To find the pressure that brings the lattice parameter a of AlGaO3 (R3c) to 4.8265 Å, within a tolerance of 0.0030 Å, a sequence of PBEsol calculations was run with the unnamed code. Because runs can be performed only at 0, 2.5, 5 and 10 GPa, the discussion that follows is confined to these settings.

The search begins at 0 GPa, where the result is 4.8875 Å. The result so far was too high, and since pressure usually shortens the lattice parameters, the next run used 2.5 GPa, which gave 4.8717 Å. The last two results, joined by a straight line, point to a setting of about 9.7 GPa. The nearest one, 10 GPa, gives 4.8284 Å. This lies within the tolerance, and the search ended there.